# Searching crystals that contain iron for a given net spin moment per atom

Which of 9 crystals that contain iron has a net spin moment per atom of 1.64 μB, to within 0.05 μB? We calculate the net spin moment per atom for one candidate at a time, using LDA in SIESTA. We start from structures that had already been relaxed with PBEsol. For each candidate, the density of states near the Fermi level has been calculated before, and we gather these values in the table below.

```
candidate    structure  DOS within 0.2 eV of the Fermi level (states/eV per atom)
MnFe3Pd2Pt2       Pmmm                                                       1.22
FeCoPt2         P4/mmm                                                       0.83
Sr2MnFeO6        Fm-3m                                                       0.41
FePdB2            Amm2                                                       0.45
Ba2MnFeO6       P4/mmm                                                       0.39
Fe3Sn            Fm-3m                                                       0.88
FeNiB             Fmmm                                                       0.92
MnFe2Si        Heusler                                                       1.02
Sr2FeCuO6        Fm-3m                                                       0.48
```

The search is guided by a trend seen in earlier results for crystals that contain iron. In these, the ones with a higher density of states near the Fermi level mostly have a larger net spin moment per atom as well. For FePdB2, our first candidate, the result is 0.32 μB. The value lies below the target, so the next candidate should have a higher density of states near the Fermi level. We take MnFe3Pd2Pt2, with 1.22 states/eV per atom, and obtain 1.61 μB. The result meets the condition, so this is the crystal sought, found after two runs.